Among 10 films that contain carbon, a crystal is sought whose electron affinity equals 2.532 eV to within 0.090 eV. Candidates are calculated one after the other with PBE in Quantum ESPRESSO 7.5.

The following table lists the band gap of the candidates, taken from earlier calculations.

```
candidate         crystal structure              film  band gap (eV)
LiBC5(010)                     Amm2            11.5 Å            0.3
Li3LaSeC(11-20)                P3m1             8.1 Å            1.1
In2CS(11-20)                    R3m             5.8 Å            0.4
Si3C(11-20)                     R3m             3.4 Å            0.8
HfTiSi2C4(11-20)               P3m1             6.5 Å            0.8
GeC(10-10)                 wurtzite  14.1 Å, H-capped            2.5
VGaC2(10-10)                 P6_3mc            14.3 Å            0.2
TiSi3C4(11-20)                 P3m1             6.3 Å            1.1
Si4GeC3(010)                     Cm             6.4 Å            0.7
Sc2CS(11-20)                   P3m1             5.7 Å            1.0
```

The choice is guided by earlier results for films that contain carbon, in which those with a larger band gap mostly have a smaller electron affinity.

For Si3C(11-20), the first candidate, the calculated electron affinity is 4.218 eV. Since the value is too high, a candidate with a larger band gap follows, namely GeC(10-10) with 2.5 eV. The calculation gives 1.826 eV. As the value falls short of the target, the next candidate is chosen with a smaller band gap. This is Li3LaSeC(11-20) (1.1 eV), which yields 2.109 eV. This is too low, so a crystal with a smaller band gap is taken next: Sc2CS(11-20), whose band gap is 1.0 eV. It gives 2.506 eV. This identifies the crystal sought, after four runs.